To find the pressure that gives Li2S (antifluorite) an entropy at 298 K of 19.65 J/(K·mol of atoms) within 0.30 J/(K·mol of atoms), I ran PBEsol calculations in VASP. The setup allows runs at 0, 5, 10, 15 and 20 GPa and at no other settings.

Starting at 20 GPa gives 14.11 J/(K·mol of atoms). With the first run at the limit of the range giving a value that was too low, every remaining setting lies on one side of it. Next in line was 10 GPa, which gave 15.93 J/(K·mol of atoms). Since the last step helped but not enough, the next setting is 0 GPa, which gives 19.65 J/(K·mol of atoms). That meets the target: at 0 GPa the value is 19.65 J/(K·mol of atoms), after three runs.